Question: which of these 10 crystals of four elements reaches an effective hole mass of 1.18 mₑ, within 0.06 mₑ? I answer it by calculating candidates one by one with PBEsol in Quantum ESPRESSO 7.5.

I start from the band gaps found in earlier calculations, listed here for each candidate.

| candidate | band gap (eV) |
|---|---|
| Y2AlGaO6 (P-6m2) | 2.96 |
| LaYAl2O6 (P-3m1) | 3.48 |
| MgScGaO4 (R3m) | 3.25 |
| Li6HS2Br (C2) | 3.05 |
| Li2TaNbO6 (P4/m) | 2.04 |
| AlGa2InAs4 (P-4m2) | 0.37 |
| K2HgCl2F2 (I4/mmm) | 1.70 |
| YAl2InN4 (P3m1) | 1.30 |
| ScAlAsN (P3m1) | 0.77 |
| Ti2AlTlS6 (Pmm2) | 0.80 |

I choose using a trend from earlier results for crystals of four elements: where the band gap is larger, the effective hole mass is mostly larger as well.

For LaYAl2O6, my first candidate, I obtain 1.69 mₑ. Too high. I move to a smaller band gap and choose Y2AlGaO6 (2.96 eV), which gives 1.15 mₑ. This crystal is the answer, and I need no further candidates.